**Finding the biaxial strain in the (111) plane that gives CdS (zinc blende) a target longitudinal speed of sound**

This workflow searches for the biaxial strain in the (111) plane that brings the longitudinal speed of sound of CdS (zinc blende) to 4.12 km/s (tolerance 0.01 km/s). Each run is a PBEsol calculation in Quantum ESPRESSO 7.5. The permitted settings are fixed at -1, 0, +1 and +2 %, and no other values can be requested.

The search begins with a run at 0 %. The result is 4.19 km/s. This is too high, and one run does not show which way to go, so a second run is made at +2 %. It gives 4.09 km/s. A straight line through the last two runs reaches the target at about +1.4 %. The nearest available setting is +1 %, which gives 4.14 km/s. The workflow reports no suitable setting. The target, 4.12 km/s, falls between the results of the adjacent settings +1 % and +2 %, and neither is within the tolerance. +1 % is the closer, giving 4.14 km/s. A linear estimate puts the crossing at about +1.4 %.